Out of 14 crystals of space group C2/m, one with a mean nearest-neighbour distance of 2.43 Å is wanted, within 0.06 Å. The mean nearest-neighbour distance of each candidate is calculated separately, with rev-vdW-DF2 in VASP.

Each candidate's mean atomic mass is already available and is shown in the table below.

| candidate | mean atomic mass (u) |
|---|---|
| CdSnI2Br2 | 107 |
| Lu2O3 | 80 |
| SiBr3 | 67 |
| AlP2N3 | 22 |
| CrPS3 | 36 |
| MoSnS4 | 57 |
| Bi2TeSeS | 131 |
| Ga4Te3Se3 | 90 |
| Bi6Te7Se2 | 154 |
| PdH12N6O4 | 12 |
| B2PN | 17 |
| AgAuS2 | 92 |
| Ti3Te2Se2S2 | 69 |
| Sn2SbAsTe4S | 109 |

In earlier results for crystals of space group C2/m, the mean atomic mass and the mean nearest-neighbour distance mostly rise together, so that a higher mean atomic mass tends to mean a larger mean nearest-neighbour distance. The candidates are picked with this in mind. The search begins with Bi6Te7Se2. Its mean nearest-neighbour distance is 3.02 Å. Since the value is too high, the next choice is Sn2SbAsTe4S, with a lower mean atomic mass of 109 u. The result is 2.94 Å. That is too high. A candidate with a lower mean atomic mass is needed, so SiBr3 (67 u) comes next and gives 2.22 Å. A straight line through the last two results puts the target at a mean atomic mass of about 79 u. Of the candidates left, Lu2O3 comes nearest, at 80 u, and it gives 2.18 Å. For Lu2O3, the value moved away from the target rather than toward it. The mean atomic mass is therefore not all that counts, and the search goes on. Since the value is too low, the next choice is AgAuS2, with a higher mean atomic mass of 92 u. The result is 2.41 Å. This crystal meets the requirement, and the search ends here.